For KI (rock salt), the share of I replaced by H that brings the longitudinal speed of sound to 2.899 km/s within 0.060 km/s was sought through calculations with PBEsol in VASP 6.6.1. No settings other than 0, 25, 50, 75 and 100 % can be used in the calculations.

The search was begun at 0 %, where 2.520 km/s was obtained.

Since the first run, at the outermost setting, gave too low a value, only one direction was left open. Accordingly, 50 % was examined next, and 3.074 km/s was obtained.

According to a straight line through the two latest results, the target lies at about 34 %. At 25 %, the nearest possible setting, 2.754 km/s was obtained.

No setting was found to meet the target. Results for 25 % and 50 %, which are adjacent among the available settings, enclose 2.899 km/s, yet both lie outside the tolerance. Linear interpolation places the target near 36 %. The closest result, 2.754 km/s, was obtained for 25 %.